The question is which of 9 crystals of two elements has a minimum direct gap of 2.48 eV, within 0.20 eV. The minimum direct gap is calculated for one candidate at a time with HSEsol in VASP 6.6.1. Prior to these calculations, the structures were relaxed with r2SCAN.

For each candidate, the mean atomic mass is known beforehand. These values are listed here.

```
candidate          mean atomic mass (u)
SiO2 (Fd-3m)                       20.0
SiC (zinc blende)                  20.0
BaO (rock salt)                    76.7
SnO2 (Fd-3m)                       50.2
Ge3P4 (P-43m)                      48.8
K2S3 (Cmc2_1)                      34.9
TiO2 (P3_121)                      26.6
SiGe (wurtzite)                    50.4
ZnS (P6_3mc)                       48.7
```

The candidates were chosen with the help of a trend seen in earlier results for crystals of two elements: where the mean atomic mass is higher, the minimum direct gap is mostly smaller. Ge3P4 is calculated first, and its minimum direct gap comes out as 0.77 eV. The value lies below the target, and a candidate with a lower mean atomic mass is taken: K2S3 (34.9 u), which gives 2.42 eV. This crystal matches the target of 2.48 eV within the tolerance and is taken as the result of the search.